Calculations with PBEsol in GPAW 26.7.0 were run to find the share of Sn replaced by Bi that brings the distance to the site's neighbours of SnSe (rock salt) to 2.9755 Å, within 0.0020 Å. For this search, the permitted settings are 0, 6.25, 12.5 and 25 % and no others.

The search begins at 12.5 %, which gives 2.9898 Å. This is above the target, and one run does not show which way to go, so a second run is made at 6.25 %. It gives 2.9804 Å. At 0 %, beyond the last setting in the same direction, the result is 2.9709 Å. Neither 0 % nor 6.25 % comes within the tolerance, although their results enclose 2.9755 Å and no setting lies between them. Of the two, 0 % is closer, with 2.9709 Å. Interpolating linearly gives about 3.0 % as the point where 2.9755 Å would be reached.